To find the thickness of a hydrogen-capped film with (111) faces at which Si (diamond) has a band gap of 1.771 eV (within 0.030 eV), I ran a series of HSE06 calculations in Quantum ESPRESSO. Structural relaxation was carried out separately, with r2SCAN, prior to these calculations. Runs are possible at 6.3, 9.4, 12.6 and 15.7 Å and at no other settings.

At 15.7 Å, the calculation gives 1.526 eV. Since the starting point was an extreme setting and the result was too low, the search can only move in one direction. The next candidate is 9.4 Å, and it yields 1.774 eV. The result is within the tolerance, which ends the search after two runs.